Which biaxial strain in the (001) plane gives ZrHfO4 (P-4m2) a density of 8.02 g/cm³, within 0.02 g/cm³? Calculations with PET-MAD-S 1.6 in UPET will tell us. Here the choice is fixed in advance: a run is possible at -1.6, -0.8, 0, +0.8 and +1.6 % and at no other setting.

Starting with 0 %, the result is 8.24 g/cm³. We are too high at this point. The physics helps here: stretching a crystal usually lowers its density. So we move to +1.6 %, and that gives 8.03 g/cm³. Here the result is inside the tolerance, and the search is done after two runs.